We seek the strain along [11-20] under uniaxial stress at which TiMoN2 (P-6) has a density of 6.71 g/cm³. A deviation of 0.01 g/cm³ is accepted. The density is calculated with r2SCAN, using VASP. Only the settings -1, 0, +1 and +2 % can be computed. Values between them are not available.

A first calculation at 0 % yields 6.77 g/cm³. The current value is too high. We recall that stretching a crystal usually lowers its density. This points to +2 % as the next setting, and the calculation gives 6.71 g/cm³. This lies within the tolerance of the target, so the search ends.